## Search among crystals of space group R3m for a target Debye temperature

We look for a crystal among 10 crystals of space group R3m with a Debye temperature of 279.5 K, to within 10.0 K. Each run covers one candidate, with PBE in VASP 6.6.1.

The candidates and their known mean atomic masses are listed below.

| candidate | mean atomic mass (u) |
|---|---|
| Y2ScAlN4 | 38 |
| CuSbSO | 58 |
| Nb2MnCoSb2 | 91 |
| ZnCd4TeSe4 | 96 |
| MgCdSe2 | 74 |
| Be2Cd2Te3Se | 88 |
| Al5As2P3 | 38 |
| TaCu3SeS3 | 68 |
| ScZnInO4 | 41 |
| MgZn2Cd2S5 | 54 |

For crystals of space group R3m, earlier results link a higher mean atomic mass mostly to a lower Debye temperature. The next candidate is chosen accordingly.

We start with ZnCd4TeSe4. Its Debye temperature comes out as 181.9 K.

This is too low, so next is a crystal with a lower mean atomic mass: MgCdSe2, with 74 u. It gives 207.9 K.

The result is below the target, so the next candidate has a lower mean atomic mass. TaCu3SeS3, at 68 u, gives 253.8 K.

Below target. The next candidate, CuSbSO, has a lower mean atomic mass of 58 u and gives 248.8 K.

The result for CuSbSO runs against the rule of thumb, showing that mean atomic mass is not the only factor. We continue. Since the value is too low, we pick MgZn2Cd2S5, whose mean atomic mass is lower at 54 u. The result is 277.6 K.

The target of 279.5 K is met, and the search ends with this crystal.